Which of 12 crystals of space group Imm2 that contain iron has a net spin moment per atom outside the frozen 4f shells of 1.274 μB, within 0.040 μB? We calculate the net spin moment per atom outside the frozen 4f shells with PBE in VASP 6.6.1, one candidate at a time.

The table lists the volume per atom of every candidate, taken from earlier calculations.

```
candidate    volume per atom (Å³)
DyAl7Fe5                     14.4
TbTiFe11C                    12.5
SmTiVFe10                    13.2
HoTiFe8Co3                   12.8
DyCr5Fe2Cu5                  13.2
NdFe9Mo3                     13.7
ErCrFe11                     12.7
ErAl7Fe5                     14.3
SmTiFe5Co6                   12.9
SmV2Fe5Co5                   12.7
SmFe11Mo                     13.1
ErTiFe11                     12.9
```

Earlier results for crystals of space group Imm2 that contain iron show that those with a larger volume per atom mostly have a smaller net spin moment per atom outside the frozen 4f shells. We use this to guide the choice. We begin the search with SmTiFe5Co6 and obtain 1.369 μB. Too high. A larger volume per atom should help, so we try SmFe11Mo (13.1 Å³) and get 1.608 μB. The result for SmFe11Mo moves away from the target, against the rule of thumb, so the volume per atom does not decide everything. Since the value lies above the target, we move to a larger volume per atom and take NdFe9Mo3, at 13.7 Å³. It yields 1.155 μB. Since the value lies below the target, we move to a smaller volume per atom and take SmTiVFe10, at 13.2 Å³. It yields 1.278 μB. We find our crystal in SmTiVFe10, with 1.278 μB, after four runs.